# Which of the crystals that contain osmium has the wanted mean nearest-neighbour distance?

The task is to find, among 15 crystals that contain osmium, a crystal whose mean nearest-neighbour distance is 2.51 Å to within 0.04 Å. I run PBE calculations in VASP for one candidate after another. The following list shows the mean atomic mass of all candidates, which is available before the search begins.

```
candidate      structure  mean atomic mass (u)
Sr2FeOsO6         I4/mmm                  51.7
LaOs3Pb2          P6/mmm                 187.3
OsSbP             Pmn2_1                 114.3
CsOs2O6            Fd-3m                  67.7
Ru3Os               Imm2                 123.4
K2LiOs2O6            R-3                  51.1
Sr2OsS2O2           Imm2                  65.9
OsBC              P6_3mc                  71.0
LaOs4Sb12           Im-3                 138.9
MgNbOs2C4           P4mm                  68.2
Zn4GaAuOs2          R-3m                 113.6
PtOsO4              Cmmm                  74.9
Sc4AlInOs2          Pmmm                  87.8
TiOsTe      half-Heusler                 121.9
OsWP4                 Cm                  83.0
```

For crystals that contain osmium, earlier results suggest that the mean nearest-neighbour distance is mostly larger where the mean atomic mass is higher. I let this guide the search.

The first candidate is LaOs4Sb12. Its mean nearest-neighbour distance comes out as 2.70 Å. To bring the value down, I go to a crystal with a lower mean atomic mass: TiOsTe (121.9 u). It gives 2.67 Å. Too high, so the next candidate should have a lower mean atomic mass. I pick OsSbP, with 114.3 u, which gives 2.45 Å. My three runs did not turn up the crystal I was after. Judging by the results and by the rule that steered the search, its mean atomic mass ought to lie between 114.3 u and 121.9 u. I have no untried candidate there, so I stop. The best I found was OsSbP, at 2.45 Å.